At which pressure does the minimum direct gap of Cs2SnCl6 (Fm-3m) come to 3.847 eV, within 0.010 eV? We answer this with HSE06@PBE calculations in GPAW 26.7.0. Relaxation of the structures was done earlier, with r2SCAN. The available settings are limited to 0, 0.5, 1 and 2 GPa.

Run 1 at 0 GPa gives 4.040 eV. Since the first run, at an extreme setting, came out too high, settings on only one side are left. Next: 0.5 GPa, giving 3.982 eV.

By a straight line through the last two points, the target lies near 1.66 GPa. At 2 GPa, the closest available, the result is 3.849 eV. That lies within tolerance of the target of 3.847 eV. The search ends after three runs.

The table lists every run above in the order it was made.

```
pressure (GPa)  minimum direct gap (eV)
0                                 4.040
0.5                               3.982
2                                 3.849
```